Searching crystals that contain scandium for a chosen band gap

Which of 12 crystals that contain scandium gives a band gap of 0.5 eV? We accept results within 0.1 eV. Calculations use PBEsol in CP2K, one candidate at a time. Structure relaxation was done separately, with r2SCAN. We list the mean atomic mass of each candidate, which is already known.

| candidate | structure | mean atomic mass (u) |
|---|---|---|
| ScNb2AlO8 | C222 | 32.15 |
| ScGa2InSe6 | Imm2 | 77.30 |
| LaMgScO4 | Aem2 | 38.88 |
| ScAlIn2O6 | R3 | 39.76 |
| YSc2In2N5 | Imm2 | 47.85 |
| KScZr2O6 | Amm2 | 36.25 |
| LuScAl2Se6 | P2_1/c | 74.77 |
| LaScSe3 | Pnma | 84.16 |
| Sc2GaCu | P4/mmm | 55.80 |
| Ba2ScNbO6 | P4/mmm | 50.85 |
| ScInN2 | C2/m | 46.95 |
| Sc2ZnSnN4 | Pm | 41.25 |

In earlier results for crystals that contain scandium, candidates whose mean atomic mass is higher mostly have a band gap that is smaller. We rely on this when choosing.

First up is YSc2In2N5, with a band gap of 1.2 eV. This is too high. So we pick a crystal with a higher mean atomic mass: Sc2GaCu, at 55.80 u. It gives 0.0 eV. A straight line through the last two results puts the target at a mean atomic mass of about 52.49 u. Of the remaining candidates, Ba2ScNbO6 comes nearest (50.85 u). It gives 0.5 eV. This crystal meets the target of 0.5 eV within the tolerance. We stop here, after three runs.